# The mean nearest-neighbour distance of Ta (bcc) as a function of strain along [110] under uniaxial stress

A series of r2SCAN calculations in VASP 6.6.1 was undertaken to establish the strain along [110] under uniaxial stress at which the mean nearest-neighbour distance of Ta (bcc) lies within 0.0010 Å of 2.8575 Å. Only the settings 0, +0.8, +1.6 and +2.4 % are open to calculation in the present work.

The initial run was made at 0 % and produced 2.8649 Å. The first run used the setting at one end of the range, and its value came out too high. That leaves only the settings on one side, so +0.8 % is tried next. It gives 2.8577 Å. This lies within the tolerance of the target, and the search is concluded after two runs.